We sought the share of Pt replaced by Pd at which the formation energy of SrPt5 (P6/mmm) reaches -0.4128 eV/atom, within 0.0080 eV/atom, using PBE calculations in VASP. Within this study, runs can be made at 0, 20, 60, 80 and 100 % and at no other setting.

Our initial setting of 100 % gives -0.3668 eV/atom. 80 % was tried next, because the first run, made at the end of the range of settings, gave a value that was too high and left candidates on one side only. It gave -0.4169 eV/atom. This lies within the tolerance, and the search for -0.4128 eV/atom ended after two runs. The interpolated setting for exactly -0.4128 eV/atom is about 81.6 %.